Determination of the biaxial strain in the (001) plane at which Si5SnC6 (Pm) attains a target in-plane stress

To locate the biaxial strain in the (001) plane giving an in-plane stress of 3.594 GPa (within 0.700 GPa) for Si5SnC6 (Pm), a series of GFN1-xTB calculations was run in tblite. The grid of settings comprised -1.5, -0.75, +0.75 and +1.5 % only.

Starting at −0.75 %, we obtained −3.579 GPa.

The run so far had given a value that was too low. The next setting, +0.75 %, was taken on the side indicated because more stretching needs more tensile stress. It yielded 3.446 GPa. This was within the tolerance, and the search ended.